Adjustment of strain along [0001] under uniaxial stress to reach a target minimum direct gap in CdHgS2 (P3m1)

To establish the strain along [0001] under uniaxial stress that gives CdHgS2 (P3m1) a minimum direct gap of 0.359 eV, within 0.004 eV, a series of PBE calculations is run in SIESTA 5.4.2. Calculations are available only at -2, -1, 0, +1 and +2 %.

Starting at 0 %, the calculation gives 0.381 eV.

Since the result exceeds the target and the direction of the dependence is not yet known, a further run follows at +2 %. The result there is 0.330 eV.

On a linear estimate from the last two points, the target would be met at about +0.9 %. A run at +1 %, the nearest setting available, gives 0.357 eV.

With this result inside the tolerance, the search is complete after three runs.

A complete list of the runs, in the order in which they were made, is given in the table below.

| strain (%) | minimum direct gap (eV) |
|---|---|
| 0 | 0.381 |
| 2 | 0.330 |
| 1 | 0.357 |